Searching among crystals of space group C2/c for a given density

Task: among 12 crystals of space group C2/c, find one with a density of 7.8 g/cm³ ± 0.2 g/cm³. Each candidate is calculated separately with PBEsol in VASP. The mean atomic mass of each candidate is already known:

```
candidate  mean atomic mass (u)
Ca2TeO5                   35.97
InAgO                     79.56
TaNbC2                    74.47
PdSb2                    116.65
LuTiSi2O7                 35.55
LiVO3                     21.18
GaCuW2O8                  52.41
AlCuW2O8                  48.85
LaNbO4                    49.30
InCuW2O8                  56.17
Na3BSeS2                  31.84
Ba2ZnO3                   64.67
```

Guide for the choice: in earlier results for crystals of space group C2/c, the density was mostly higher where the mean atomic mass was higher.

Starting with LuTiSi2O7, the density comes out at 5.0 g/cm³. Since that is too low, Ba2ZnO3, with a higher mean atomic mass of 64.67 u, is next. Result: 6.3 g/cm³. The value falls short of the target, so the next candidate has a higher mean atomic mass. InAgO, at 79.56 u, gives 7.0 g/cm³. The result is below the target. We move to a higher mean atomic mass and take PdSb2 (116.65 u), which gives 7.9 g/cm³. This crystal matches the target value 7.8 g/cm³, so the search stops after four runs.